Here we search 12 crystals that contain cobalt for an elastic constant C11 of 171 GPa. The tolerance is 7 GPa. We calculate one candidate after the other with PET-OMat-S in UPET.

The table below lists the volume per atom for every candidate, taken from earlier calculations.

| candidate | structure | volume per atom (Å³) |
|---|---|---|
| TiNbAl3Co3 | P-4m2 | 13.701 |
| Al3Co | R-3m | 14.371 |
| MnFeCo | P3m1 | 10.305 |
| CoCu2SiTe4 | I-42m | 26.309 |
| CdCo2O3 | I-4m2 | 13.689 |
| MnFe2CoNi12 | R-3m | 11.037 |
| AlCoCu | I4mm | 11.942 |
| FeCoNi6 | R-3m | 11.017 |
| V2CoRuO6 | R3 | 10.515 |
| CoNi7Si4 | P-3m1 | 10.893 |
| Al3Co2Ag | P4/mmm | 13.266 |
| TiAl2Co4W | P4/mmm | 12.686 |

Earlier results for crystals that contain cobalt link the two properties the opposite way: a larger volume per atom mostly comes with a lower elastic constant C11. This holds for crystals that contain cobalt, and we use it to guide the choice.

1. We begin with FeCoNi6 and get 314 GPa.
2. That is too high. So next we pick a crystal with a larger volume per atom: Al3Co, at 14.371 Å³. It gives 167 GPa.

It meets the target within the tolerance. We have found our crystal.